We determine the pressure for which the lattice parameter a of LiGa2Ir (Heusler) comes to 5.9230 Å, within 0.0070 Å, by a sequence of calculations with LDA in ABINIT 10.8.3. At settings other than 0, 3, 6, 9 and 12 GPa, no runs could be done.

The search begins at 0 GPa, where the result is 5.9560 Å. It is known that pressure usually shortens the lattice parameters. With the current value too high, the search therefore moves to 3 GPa, where the result is 5.9185 Å. Since this value satisfies the tolerance, the search terminates after two runs.